# A search for a wanted ionisation energy among films with (11-20) faces

We search 12 films with (11-20) faces for one with an ionisation energy of 6.436 eV. A deviation of up to 0.100 eV is accepted. Each candidate is calculated in turn with r2SCAN in the unnamed code. The band gap of every candidate is known from earlier calculations. It is shown below.

```
candidate           crystal structure             film  band gap (eV)
MgCd2O3(11-20)                   P3m1            7.0 Å           1.46
Cd3Hg2Se2S3(11-20)                R3m            4.3 Å           1.91
Cd2PCl(11-20)                     R3m           10.8 Å           1.18
K4ZnP2(11-20)                    R-3m           11.3 Å           0.90
MgZnSe2(11-20)                    R3m           16.6 Å           2.58
LiNbO3(11-20)                     R3c            5.2 Å           3.81
Ge2Sn(11-20)                     P3m1  8.5 Å, H-capped           1.00
Ga2PN(11-20)                     P3m1            5.3 Å           1.33
Mg2ZnCdO4(11-20)                 P3m1            8.3 Å           2.05
Al2O3(11-20)                      R-3            9.6 Å           4.48
Al2PN(11-20)                     P3m1            8.7 Å           1.53
InB3Sb2P2(11-20)                  R3m            3.7 Å           1.19
```

For films with (11-20) faces, earlier results link band gap and ionisation energy. When the band gap is larger, the ionisation energy is mostly higher as well. This guides the search.

The search begins with MgCd2O3(11-20), which gives 5.743 eV. This is below the target. A larger band gap should help. Mg2ZnCdO4(11-20) has a band gap of 2.05 eV, and its result is 5.768 eV. The value is too low. We therefore choose a crystal with a larger band gap. That crystal is MgZnSe2(11-20), with 2.58 eV. It gives 6.175 eV. Since the result is too low, the next candidate has a larger band gap. It is LiNbO3(11-20), whose band gap is 3.81 eV. The calculation gives 7.081 eV. The closest result of the search was 6.175 eV, found for MgZnSe2(11-20). By the guiding rule and the values obtained, the wanted band gap lies between 2.58 eV and 3.81 eV. None of the untried candidates reaches that range. The search ends at this point.